At which biaxial strain in the (010) plane does FeSe2 (Pnnm) attain a mean nearest-neighbour distance of 2.3561 Å, to within 0.0007 Å? This was determined from WC calculations performed with SIESTA 5.4.2. Calculations are available only at the following settings: -1, 0, +1 and +2 %.

The first run, at 0 %, gives 2.3503 Å. Because stretching a crystal usually moves its atoms apart, a value that is too low indicates on which side the target lies. The next run was therefore made at +2 % and yielded 2.3561 Å. With the target of 2.3561 Å reproduced within the tolerance, the search is complete.